**Selecting from crystals that contain magnesium on the basis of minimum direct gap**

Which of 16 crystals that contain magnesium has a minimum direct gap of 8.4 eV, within 0.1 eV? To answer this, the minimum direct gap is calculated candidate by candidate at the PBEsol level using Quantum ESPRESSO.

Previously computed values of the volume per atom are collected for all candidates in the following table.

```
candidate              volume per atom (Å³)
MgHfIn2O6 (P-3m1)                     12.55
Mg2ScNbO6 (Pmm2)                      13.49
Mg2ZnO3 (P-3m1)                        9.47
MgGeAs2 (I-42d)                       24.67
Mg3As2 (P-3m1)                        21.04
MgCl2 (P6_3/mmc)                      25.58
SrMgHfTiO6 (Pmm2)                     13.04
Mg3ZnO4 (R-3m)                         9.45
LiMgBi (half-Heusler)                 25.69
Li6MgF8 (Fm-3m)                        9.06
MgHfN2 (R-3m)                         11.15
MgAlGaO4 (Imma)                        9.99
Mg2ZrTiO6 (I4/m)                      11.28
Mg6Te5Se (P-3m1)                      24.81
MgZnO2 (Pmc2_1)                       11.82
Mg2TeSe (R3m)                         29.58
```

In the case of crystals that contain magnesium, earlier work shows that a larger volume per atom is largely associated with a smaller minimum direct gap, and the search is steered accordingly.

Mg2ZnO3 is calculated first and gives 3.2 eV. The result is below the target, so Li6MgF8, with a smaller volume per atom of 9.06 Å³, is calculated next and gives 8.4 eV. Agreement with 8.4 eV is achieved within the tolerance, identifying this crystal as the one sought.